For W2MoSi6 (C222), which strain along [001] under uniaxial stress brings the volume per atom to 13.694 Å³, give or take 0.004 Å³? We find out by running optB88-vdW in CP2K. In this set of calculations, runs are possible at -1.5, -1, -0.5 and 0 % and nowhere in between.

Our first calculation is at -1 %, and it gives 13.720 Å³.
The current value is too high. From physics, stretching a crystal usually gives it more volume, so the search moves on to -1.5 %. The result is 13.693 Å³.
That meets the target, so we stop after two runs.